We searched 12 crystals that contain oxygen for a density of 2.94 g/cm³ within 0.20 g/cm³, running PBE in VASP on one candidate at a time.

Each candidate's mean atomic mass, known beforehand, is listed here.

| candidate | structure | mean atomic mass (u) |
|---|---|---|
| Ni2Te2O | I4/mmm | 77.7 |
| TaBiO4 | Cmcm | 75.7 |
| Ca2Al2O3 | I2_13 | 26.0 |
| Nd4O | Cmcm | 118.6 |
| Li2ZrO2 | P-3m1 | 27.4 |
| MgO | I4/mmm | 20.2 |
| Zn2O5 | P-3m1 | 30.1 |
| InBiO | P-6m2 | 113.3 |
| Bi3O | Cu3Au type | 160.7 |
| AlO5 | R-3m | 17.8 |
| Sr4HfO | P6/mmm | 90.8 |
| Ga3O2 | Pm-3m | 48.2 |

The choice was guided by earlier results for crystals that contain oxygen: a higher mean atomic mass mostly went with a higher density.

The search began with InBiO, at 8.44 g/cm³.

To bring the value down, we picked AlO5, with a lower mean atomic mass of 17.8 u, and obtained 3.13 g/cm³.

With this result the crystal was identified, and the search was complete.